**Searching germanium-doped crystals for a target maximum gap near the Fermi level**

The target is a maximum gap near the Fermi level of 1.44 eV, within 0.10 eV. There are 15 germanium-doped crystals to choose from. Candidates are calculated one by one, using r2SCAN in GPAW 26.7.0.

The distance to the site's neighbours of every candidate is known from earlier calculations. Here they are.

| candidate | crystal structure | defect | mean distance to neighbours (Å) |
|---|---|---|---|
| Ga2Te5 | I4/m | Ge-doped, cell of 28 atoms | 2.7420 |
| Al2Ga3As5 | R3m | Ge-doped, cell of 30 atoms | 2.5070 |
| Al3Ga4As7 | Cm | Ge-doped, cell of 28 atoms | 2.5225 |
| Al2SiO5 | Pnma | Ge-doped, cell of 32 atoms | 1.7439 |
| In2CdS4 | Ama2 | Ge-doped, cell of 28 atoms | 2.3951 |
| Al4As3P | Amm2 | Ge-doped, cell of 32 atoms | 2.4744 |
| AlGaInAs3 | Cm | Ge-doped, cell of 24 atoms | 2.5388 |
| OsAs2 | Pnnm | Ge-doped, cell of 24 atoms | 2.5087 |
| Al2GaAs2P | Pm | Ge-doped, cell of 24 atoms | 2.4559 |
| Si4SnC5 | P3m1 | Ge-doped, cell of 40 atoms | 1.9541 |
| AlInAsP | R3m | Ge-doped, cell of 28 atoms | 2.5306 |
| Si3SnO8 | Cmmm | Ge-doped, cell of 24 atoms | 1.8869 |
| Al2CdS4 | I-4 | Ge-doped, cell of 35 atoms | 2.4048 |
| TiO2 | Fd-3m | Ge-doped, cell of 24 atoms | 1.7450 |
| B3AsP2 | Pmm2 | Ge-doped, cell of 24 atoms | 2.2722 |

Earlier results cover germanium-doped crystals. In them, the maximum gap near the Fermi level is mostly smaller where the distance to the site's neighbours is larger. This helps decide which candidate to try. The first calculation is for Ge-doped AlGaInAs3. It gives a maximum gap near the Fermi level of 0.22 eV. The value falls short. So the search moves to a smaller distance to the site's neighbours. Next is Ge-doped B3AsP2, with 2.2722 Å. It yields 0.99 eV. That is too low. So the next crystal should have a smaller distance to the site's neighbours. The choice is Ge-doped Si4SnC5, with a distance to the site's neighbours of 1.9541 Å. It gives 1.44 eV. That is close enough to 1.44 eV. So this crystal is the answer. It took three runs.